## Finding a crystal of the desired maximum zone-centre phonon frequency without LO shift among crystals of space group I4/mmm that contain germanium

Among 11 crystals of space group I4/mmm that contain germanium, one was sought whose maximum zone-centre phonon frequency without LO shift came to 246.1 cm⁻¹, to within 4.0 cm⁻¹. The candidates were calculated one by one with PBEsol, using GPAW 26.7.0. The table below lists the volume per atom of the candidates, taken from earlier calculations.

```
candidate  volume per atom (Å³)
LaRu2Ge2                 18.362
TaGe2                    15.903
MoGe2                    14.835
TiGe3                    16.509
NbGe2                    15.938
Ge3Te2Se                 24.257
LaNi2Ge2                 16.919
WGe2                     14.931
ReGe2                    14.713
Ge3SeS2                  19.814
ScNi2Ge2                 14.688
```

In choosing among the candidates, use was made of earlier results for crystals of space group I4/mmm that contain germanium: those with a larger volume per atom had mostly shown a lower maximum zone-centre phonon frequency without LO shift. For Ge3SeS2, the first candidate, the maximum zone-centre phonon frequency without LO shift was 197.2 cm⁻¹. As the value was below the target, LaNi2Ge2 was calculated next, having a smaller volume per atom, 16.919 Å³. It gave 244.7 cm⁻¹. This crystal matched the target, and the search was complete after two runs.